**Target density of ZrTiTe2Se2 (P2/m): search over biaxial strain in the (001) plane**

Runs with PBE+D3(BJ) in VASP determine at which biaxial strain in the (001) plane the density of ZrTiTe2Se2 (P2/m) comes to 6.25 g/cm³, within 0.01 g/cm³. The available settings are limited to -2.4, -1.6, -0.8 and 0 %.

At 0 % the result is 6.17 g/cm³. The current value is too low. It is known that stretching a crystal usually lowers its density. The next setting is therefore −0.8 %, giving 6.25 g/cm³. That is close enough to the target, so the search stops here.